Sought: a crystal, out of 16 crystals that contain hafnium, whose formation energy is within 0.10 eV/atom of −1.48 eV/atom. Method: r2SCAN. Program: VASP. One candidate per run. Values of the mean nearest-neighbour distance from earlier calculations are given for each candidate in the table below.

| candidate | structure | mean nearest-neighbour distance (Å) |
|---|---|---|
| BaHfS3 | P3m1 | 2.67 |
| HfTiSnN3 | P3m1 | 2.19 |
| ZrHfSi4 | C2/m | 2.56 |
| HfTaSnO6 | Imm2 | 2.15 |
| Hf3O | R-3c | 2.23 |
| Hf4CN2 | I-4m2 | 2.23 |
| HfTiN2O | I4mm | 1.93 |
| HfWO4 | Pc | 2.05 |
| Zr3Hf | P-6m2 | 3.16 |
| BaSrHf2O6 | Cmmm | 2.22 |
| ZrHfO4 | I4_1/amd | 2.19 |
| Hf2Ir | I4/mcm | 2.77 |
| HfTi2IrSi4 | Pm | 2.50 |
| Zr4HfO10 | R-3m | 2.19 |
| HfGeSn2As4 | Cm | 2.51 |
| HfNbRu4Si4 | P4/mmm | 2.47 |

Earlier results for crystals that contain hafnium show that those with a larger mean nearest-neighbour distance mostly have a higher formation energy. This guides the choice of candidates. HfTaSnO6 is taken first. Result: −2.75 eV/atom. The result is too low. HfNbRu4Si4, with a larger mean nearest-neighbour distance of 2.47 Å, follows and gives −0.60 eV/atom. The result is too high. Hf4CN2, with a smaller mean nearest-neighbour distance of 2.23 Å, follows and gives −1.47 eV/atom. This meets the target within the tolerance, and the search among the crystals ends here.